Among 10 films that contain silicon, we searched for one with an ionisation energy of 7.20 eV, within 0.10 eV, calculating the ionisation energy with r2SCAN in the unnamed code for one candidate at a time. The following table lists the candidates together with their band gap, taken from earlier calculations.

```
candidate         crystal structure                    film  band gap (eV)
Si3Sn(100)                     C2/m        13.2 Å, H-capped          1.086
WSiO4(100)                     Cmmm                   6.4 Å          0.297
Sr3SiO(100)                    Pnma                   7.1 Å          0.331
Cs2SiF6(110)                  Fm-3m                  12.5 Å          7.451
WMoSi2C4(11-20)                P3m1                   7.7 Å          0.160
Mg2Si(311)             antifluorite                  22.9 Å          0.222
CdSiN2(010)                  Pna2_1                  13.3 Å          1.807
Cd2SiO4(010)                   Pbam                   4.9 Å          0.786
Al8SiSnC4(11-20)                  –  7 Å, Sn at the surface          0.252
SiGe(11-20)                    P3m1         4.0 Å, H-capped          2.409
```

Among films that contain silicon, a larger band gap had mostly gone with a higher ionisation energy in earlier results, and this was used to select the next candidate.

The first candidate was Sr3SiO(100), with a calculated ionisation energy of 2.00 eV.

The result fell short of the target, so a candidate with a larger band gap was calculated next. For Cs2SiF6(110), with 7.451 eV, the result was 8.17 eV.

The value lay above the target, and the search moved to a smaller band gap. The candidate SiGe(11-20), with a band gap of 2.409 eV, gave 5.14 eV.

The interval from 2.409 eV to 7.451 eV in band gap was indicated by the results and the search rule as the location of the wanted crystal. No untried candidate lay within it, so the search was closed. The closest computed value was that of Cs2SiF6(110), 8.17 eV.